Which of 8 crystals of space group R3 that contain oxygen has a minimum direct gap of 5.01 eV, within 0.10 eV? To answer this, the minimum direct gap is calculated candidate by candidate at the G0W0@PBE level using VASP. The geometries used here were obtained from earlier relaxations with r2SCAN. For each candidate, the mean atomic mass is available in advance and is shown below.

```
candidate,mean atomic mass (u)
ZnCdGe2O6,42
LaYScAlO6,40
Zn2GeSnO6,42
ZnCdSn2O6,51
Li2HfTeO6,42
ZnCdSi2O6,33
MgHfZnSnO6,48
ScAl2GaO6,26
```

For crystals of space group R3 that contain oxygen, earlier data suggest that the minimum direct gap is mostly smaller where the mean atomic mass is higher, which is used to direct the search.

For the first candidate, LaYScAlO6, the calculated minimum direct gap is 6.37 eV. With the value too high, a higher mean atomic mass is sought, and MgHfZnSnO6 (48 u) is selected. It returns 5.01 eV. MgHfZnSnO6 meets the target with 5.01 eV, after two runs.